Searching crystals of space group P4/mmm for a chosen elastic constant C11

Among 14 crystals of space group P4/mmm, we search for one whose elastic constant C11 equals 329.5 GPa to within 10.0 GPa. Each candidate is calculated in turn with PET-OMat-S in UPET. Earlier calculations give the mean nearest-neighbour distance of each candidate, as listed in the following table.

```
candidate      mean nearest-neighbour distance (Å)
Mn5Ni2Pt3                                   2.6194
Mn6GaGe                                     2.5758
Cs2CdPbBr2Cl4                               2.9707
MnGa2                                       2.5147
Co5NiRu2                                    2.4973
ZnHgSeS                                     2.7356
Co2NiPd                                     2.5157
SrGaCO2                                     2.1847
AgMo3                                       2.7232
Co6SiGe                                     2.4647
Zr2AgPt                                     2.9165
Al7Pb                                       2.8799
Ta2CoRu                                     2.6905
CsMg4P3                                     2.7345
```

Earlier results give a useful pointer here: among crystals of space group P4/mmm, those with a larger mean nearest-neighbour distance tend, in most cases, to have a lower elastic constant C11.

A first calculation on Zr2AgPt yields 136.0 GPa. That falls short of the target, which points to a smaller mean nearest-neighbour distance. The next candidate is Co5NiRu2 (2.4973 Å), and it yields 343.4 GPa. The last two results, joined by a straight line, point to a mean nearest-neighbour distance of about 2.5254 Å. We take Co2NiPd, whose mean nearest-neighbour distance of 2.5157 Å is closest, and obtain 324.4 GPa. This crystal is therefore the one being looked for, and the search stops.